Our goal is a volume per atom of 12.8 Å³, within 0.8 Å³, among 17 crystals of four elements. We compute the volume per atom of one candidate after another with PBEsol in the unnamed plane-wave code.

The table lists the mean atomic mass of each candidate, which we already know.

| candidate | mean atomic mass (u) |
|---|---|
| TiTaNbC3 (I4mm) | 59.6 |
| YSc2In3N6 (I4mm) | 50.6 |
| TiW2CN2 (P-6m2) | 75.9 |
| Ba3In2Te3O3 (Imm2) | 97.5 |
| ZnCdTeSe (Pmm2) | 96.1 |
| CdCu2SnTe4 (I-42m) | 108.6 |
| KBaTa2O6 (Fm-3m) | 63.4 |
| AlGaIn4P6 (Cm) | 61.8 |
| Bi4AsIO4 (C2/m) | 110.2 |
| MnFe2Co8Pt (Pmm2) | 69.4 |
| GaIn3Sb3N (Pm) | 99.2 |
| ZrHf3W2N6 (R3) | 89.9 |
| Ca2TiMn2O8 (C2/m) | 28.1 |
| ScGa2B3N6 (Cm) | 25.1 |
| HfTi2VO8 (P2) | 37.8 |
| Al2Ga4As5N (Pm) | 60.1 |
| Cs6Br3ClO (R-3c) | 99.0 |

Among crystals of four elements, a higher mean atomic mass mostly goes with a larger volume per atom, according to earlier results. This guides our next pick.

1. First we calculate Cs6Br3ClO, which gives a volume per atom of 40.5 Å³.
2. That is too high, so we turn to a crystal with a lower mean atomic mass: ScGa2B3N6, with 25.1 u. It gives 8.9 Å³.
3. We fit a straight line to the last two results and read off a mean atomic mass of about 34.2 u. Next is HfTi2VO8, whose mean atomic mass of 37.8 u is closest. It gives 10.5 Å³.
4. Linear estimate: a mean atomic mass of about 56.1 u. Among the remaining crystals, TiTaNbC3 (59.6 u) comes nearest, and its result is 10.7 Å³.
5. The value is too low. Next comes KBaTa2O6, whose mean atomic mass of 63.4 u is higher, and it gives 13.1 Å³.

This crystal meets the requirement, and we end the search.